One candidate at a time, PBE runs in VASP 6.6.1 look for a crystal among 14 crystals of space group Pmm2 that contain carbon with a density of states near the Fermi level of 0.780 states/eV per atom, within 0.030 states/eV per atom.

Each candidate's mean nearest-neighbour distance, taken from earlier calculations:

```
candidate	mean nearest-neighbour distance (Å)
TiNbCN	2.2211
Hf2Ti2CN3	2.1846
TiSiSnC	2.1514
TiTaC2	2.2390
ZrTa3C4	2.2723
HfTaCN	2.2680
TaSi3SnC3	2.0206
HfSiSnC	2.1811
Si2GeC	2.0963
Nb4CN3	2.2324
Ti2V2CN3	2.0711
Si5GeC2	2.1070
TaW2MoC4	2.1970
ZrSiSnC	2.1906
```

Earlier results for crystals of space group Pmm2 that contain carbon show that a larger mean nearest-neighbour distance mostly goes with a higher density of states near the Fermi level, which guides the choice. Starting with ZrSiSnC, the calculated density of states near the Fermi level is 0.683 states/eV per atom. The result is too low. Next comes TiNbCN, whose mean nearest-neighbour distance is larger (2.2211 Å). It gives 0.798 states/eV per atom. This is the crystal that was wanted, and the search ends.